### Which of the crystals that contain lanthanum has the wanted mean nearest-neighbour distance?

Using PBE in SIESTA, we calculate the mean nearest-neighbour distance of 11 crystals that contain lanthanum one at a time until one reaches 2.7874 Å, within 0.0300 Å.

For each candidate, the table gives the known mean atomic mass.

```
candidate,mean atomic mass (u)
LiLaHf3PbO9 (P3m1),69
KLaZr2O6 (P4/mmm),46
La2PdO4 (I4/mmm),64
LaAg3Si2 (P6/mmm),86
La4SbP3 (Pm-3m),96
LaFe2Si2 (I4/mmm),61
LaLuMgO4 (I4mm),57
Ba2LaTaO6 (Fm-3m),69
La2PtSi6 (Amm2),71
LaScTa2O8 (P2),56
LaScPbO4 (I4mm),65
```

For crystals that contain lanthanum, earlier results link a higher mean atomic mass to a larger mean nearest-neighbour distance in most cases. We let this steer the search.

1. Our first choice, LaFe2Si2, yields 2.4751 Å.
2. That is too low, so we turn to a crystal with a higher mean atomic mass: La2PtSi6, with 71 u. It gives 2.5612 Å.
3. We need a higher value, so we choose LaAg3Si2, with a higher mean atomic mass of 86 u. Its result is 2.7837 Å.

This crystal meets the requirement, and we end the search.